Search of single layers for a given electron affinity

Among 11 single layers, one with an electron affinity of 4.6 eV, within 0.1 eV, is sought. Candidates are calculated one at a time with LDA in SIESTA. The structures used here are those relaxed with r2SCAN. For each candidate, the band gap from earlier calculations is as follows.

| candidate | band gap (eV) |
|---|---|
| Ga2TeS | 1.4 |
| B2AsN | 1.2 |
| Pt3Se2S4 | 1.6 |
| Ga6Se5S | 1.9 |
| Zr2PtSe2S4 | 1.1 |
| ZrPt2Se2S4 | 1.1 |
| Zr3Se2S4 | 0.9 |
| In6Se5S | 1.4 |
| B2PN | 1.7 |
| Ga2SeS | 2.2 |
| Al6Se5S | 1.9 |

The choice is guided by earlier results for single layers: where the band gap is larger, the electron affinity is mostly smaller.

The first candidate is B2PN, with an electron affinity of 3.9 eV. This is too low, so a crystal with a smaller band gap comes next: Zr2PtSe2S4, with 1.1 eV. It gives 5.2 eV. The result is too high, so Pt3Se2S4 follows, with a larger band gap of 1.6 eV. It yields 4.7 eV. The value falls inside the tolerance, so the search stops with this crystal.